Among 14 crystals of two elements, the one with a minimum direct gap of 7.10 eV, within 0.10 eV, is sought. Candidates are calculated one after another with LDA, using CP2K. Earlier calculations give the following values of mean nearest-neighbour distance for the candidates.

```
candidate,structure,mean nearest-neighbour distance (Å)
SiO2,Fddd,1.601
SiGe,P-6m2,2.356
Ga2O3,Pbcn,1.934
GeS2,I-42d,2.207
Rb2Te,antifluorite,3.598
MgCl2,Cmcm,2.410
SiSn,zinc blende,2.562
SnTe,R3m,3.046
InF3,ReO3 type,2.057
BiS2,C2/m,2.447
CdSe2,Pa-3,2.509
InI,Cmcm,3.182
Si5Sn,Imm2,2.362
In2S3,R-3c,2.540
```

Earlier results for crystals of two elements show that a larger mean nearest-neighbour distance mostly goes with a smaller minimum direct gap. This tendency guided the choice of candidates.

Ga2O3 is calculated first and gives 2.65 eV. This result is too low, so a crystal with a smaller mean nearest-neighbour distance is taken next: SiO2, with 1.601 Å. It gives 7.17 eV. As the result lies within the tolerance, the search ended with this crystal.